## Density of Cd2SnO4 (Pbam) as a function of biaxial strain in the (100) plane

The biaxial strain in the (100) plane at which the density of Cd2SnO4 (Pbam) reaches 7.862 g/cm³, within 0.020 g/cm³, is sought by calculations with PBEsol in the unnamed code. Calculations can be carried out at -2.4, -1.2, 0, +1.2 and +2.4 % and at no other settings.

The first run, at +1.2 %, gives 7.546 g/cm³. Because stretching a crystal usually lowers its density, and the value so far is too low, the search was moved to 0 %. A value of 7.648 g/cm³ was found.

From a straight line through the two most recent results, the target is expected near -2.5 %. At -2.4 %, the closest available setting, 7.858 g/cm³ is obtained. The target of 7.862 g/cm³ is thereby met within the tolerance. No further runs are needed.